Films that contain niobium screened by ionisation energy

The aim was to find which of 13 films that contain niobium had an ionisation energy of 2.915 eV, within 0.200 eV. The ionisation energy was calculated for one candidate at a time with r2SCAN in VASP 6.6.1. Earlier calculations had already given the band gap for every candidate, as shown in the following table.

| candidate | crystal structure | film | band gap (eV) |
|---|---|---|---|
| NbVBi2O8(100) | I-4m2 | 7.4 Å | 3.426 |
| NaNbO3(11-20) | R3c | 8.2 Å | 3.314 |
| MgTaNbO6(100) | P-42_1m | 4.7 Å | 3.508 |
| NbVO4(100) | P-42_1m | 9.4 Å | 0.545 |
| NbCrO4(100) | I-4m2 | 7.7 Å | 1.338 |
| LiNbO2(11-20) | P6_3/mmc | 5.7 Å | 0.206 |
| YNbO4(010) | Imm2 | 6.6 Å | 4.653 |
| NbN(110) | I4_1md | 9.3 Å | 0.455 |
| Nb2O5(010) | Pmmn | 19.3 Å | 1.638 |
| NbNiO4(001) | P2/c | 7.5 Å | 0.365 |
| LaNbO4(001) | I4_1/a | 5.9 Å | 4.669 |
| Ba2YNbO6(110) | Fm-3m | 6.0 Å | 2.747 |
| NbSi3C4(11-20) | R3m | 6.3 Å | 0.449 |

In earlier results for films that contain niobium, those with a larger band gap mostly also had a higher ionisation energy, and this trend guided the search.

First, NbNiO4(001) was calculated, giving 7.313 eV.

This was too high, so a crystal with a smaller band gap came next: LiNbO2(11-20), with a band gap of 0.206 eV. It gave 2.797 eV.

The search ended here, since this crystal was the one being looked for.